Adjusting share of Hf replaced by Zr to reach a set lattice parameter c for Hf4CN3 (Cmmm)

This report covers a search for the share of Hf replaced by Zr that gives Hf4CN3 (Cmmm) a lattice parameter c of 3.2022 Å within 0.0002 Å, based on PBEsol calculations in VASP 6.6.1. Runs can only be made at the following settings: 0, 6.25, 12.5 and 25 %.

At 25 %, the first calculation yields 3.2093 Å. With 12.5 %, the next run gives 3.2023 Å. This follows from the first run, which used the outermost setting and returned a value that was too high, so only one side of the range was left to search. This is within tolerance of the target, and the search ends.